**A screen of crystals of space group I4mm that contain molybdenum for a chosen bulk modulus**

Using UPET with PET-OMat-S, we go through 10 crystals of space group I4mm that contain molybdenum, one at a time, to find a bulk modulus of 180 GPa within 3 GPa. Earlier work has given us the formation energy for all candidates, shown in the following table.

| candidate | formation energy (eV/atom) |
|---|---|
| Al6CoCuMo | -0.05 |
| InFeMo | 0.20 |
| WMo3Si4Ge4 | -0.23 |
| GaFeMo | -0.07 |
| W3MoSi4Ge4 | -0.14 |
| MnAl4FeMo6 | -0.14 |
| MnAlMo | -0.22 |
| Ti3CrMoN5 | -1.20 |
| AlWMo | -0.08 |
| Al6CuIrMo | -0.17 |

Earlier results for crystals of space group I4mm that contain molybdenum show that those with a higher formation energy mostly have a lower bulk modulus. We use this to guide the choice. First up is Ti3CrMoN5. Its bulk modulus is 267 GPa. We need to come down, so we try a higher formation energy: WMo3Si4Ge4 at -0.23 eV/atom, which gives 177 GPa. That matches the target of 180 GPa, so this is the crystal we were looking for, found after two runs.